PBEsol calculations in VASP 6.6.1 are used to find the share of Zn replaced by Ga that gives Zn4Te3Se (Amm2) a lattice parameter b of 8.61 Å. A result within 0.03 Å counts as a match. The settings that can be computed are 0, 6.25, 12.5 and 25 %.

Starting at 0 % gives a value of 8.44 Å. The search began at the end of the range. That first value was too low. So the remaining settings all lie on one side. Next comes 12.5 %, which gives 8.53 Å. The next setting comes from a straight line through the last two runs, which gives about 23.6 %. The nearest available choice is 25 %. The run there gives 8.66 Å. The target of 8.61 Å is bracketed by 12.5 % and 25 %. These are adjacent settings. Neither result lies within the tolerance. 25 % gives the closest value, 8.66 Å. On a straight line between the two, the target is reached at about 20.2 %.